This workflow searches 14 crystals of space group P-3m1 for a density of states near the Fermi level of 0.42 states/eV per atom, accepting results within 0.02 states/eV per atom. Each candidate is calculated in turn with r2SCAN in VASP 6.6.1. The geometries used here were obtained from an earlier relaxation with rev-vdW-DF2. The table below gives the known mean atomic mass of every candidate.

\begin{tabular}{lr}
\hline
candidate & mean atomic mass (u) \\
\hline
PdReTe4 & 133.84 \\
InAgB2C2 & 44.72 \\
TiMoTe4 & 109.04 \\
In2PN & 68.66 \\
ZrTiTe4 & 108.25 \\
B2PN & 16.65 \\
Ga2Ge2Te5 & 102.52 \\
VSnSe2S2 & 65.29 \\
HfVSe2S2 & 75.25 \\
CuAgB2C2 & 36.18 \\
PdMoTe4 & 118.80 \\
B2AsN & 27.64 \\
NbVSe2S2 & 60.99 \\
ZrVSe2S2 & 60.70 \\
\hline
\end{tabular}

The choice of candidate is guided by earlier results for crystals of space group P-3m1: in these, the mean atomic mass and density of states near the Fermi level mostly rise together, so a higher mean atomic mass points to a higher density of states near the Fermi level. The first candidate is ZrTiTe4, with a calculated density of states near the Fermi level of 0.35 states/eV per atom. The last result is short of the target, so the search moves to PdReTe4, which has a higher mean atomic mass (133.84 u). It returns 0.86 states/eV per atom. Drawing a straight line through the two most recent results points to a mean atomic mass near 111.76 u. We therefore try TiMoTe4 (109.04 u) and obtain 0.43 states/eV per atom. This crystal meets the target of 0.42 states/eV per atom, which concludes the search after three runs.